### The mean nearest-neighbour distance of crystals that contain cobalt: looking for a target value

The question in this section is which of 11 crystals that contain cobalt has a mean nearest-neighbour distance of 2.547 Å, to within 0.009 Å. The mean nearest-neighbour distance was calculated one candidate at a time with PET-OMat-S in UPET. The following table lists the known mean atomic mass of each candidate.

```json
[
  {"candidate": "Al2CoRu", "structure": "I4/mmm", "mean atomic mass (u)": 53.49},
  {"candidate": "Li2FeCo3O8", "structure": "R3m", "mean atomic mass (u)": 26.75},
  {"candidate": "Co3Ni", "structure": "C2/m", "mean atomic mass (u)": 58.87},
  {"candidate": "Co3Cu3Bi2", "structure": "Amm2", "mean atomic mass (u)": 98.17},
  {"candidate": "Ti4Co7Si3Ge3", "structure": "R3m", "mean atomic mass (u)": 53.30},
  {"candidate": "MnFeCoPd", "structure": "Pmmm", "mean atomic mass (u)": 69.03},
  {"candidate": "Co4Si3Ge", "structure": "R3", "mean atomic mass (u)": 49.08},
  {"candidate": "Fe2CoPt", "structure": "Pmmm", "mean atomic mass (u)": 91.43},
  {"candidate": "Al3CoNiRh", "structure": "Immm", "mean atomic mass (u)": 50.25},
  {"candidate": "CoNiIrRuSi8", "structure": "Pmm2", "mean atomic mass (u)": 52.97},
  {"candidate": "GaCoCu2", "structure": "Heusler", "mean atomic mass (u)": 63.94}
]
```

The choice of candidates was guided by earlier results for crystals that contain cobalt, in which a higher mean atomic mass is mostly accompanied by a larger mean nearest-neighbour distance.

The calculation for Li2FeCo3O8, the first candidate, gives 1.884 Å.

As this is too low, a crystal with a higher mean atomic mass was needed, and Fe2CoPt, at 91.43 u, gives 2.533 Å.

The last two results give a linear estimate of about 92.83 u for the mean atomic mass. Among those left, Co3Cu3Bi2 comes nearest at 98.17 u, and its result is 2.546 Å.

This lies close enough to the target of 2.547 Å, so the search ended with this crystal after three runs.